We want the strain along [11-20] under uniaxial stress at which Al2InN3 (P3m1) has a volume per atom of 12.48 Å³, give or take 0.01 Å³. I used PET-OMat-S in UPET to find it. The settings available to me are 0, +1, +2 and +3 %, and nothing in between.

The first run, at +1 %, gives 12.41 Å³. The current value is too low. The relevant fact here is that stretching a crystal usually gives it more volume. Following it, the next setting is +3 %. That run gives 12.53 Å³. From the last two runs, a linear estimate gives about +2.2 %. The closest available choice is +2 %. The result there is 12.48 Å³. That is within the tolerance, so the search stops here.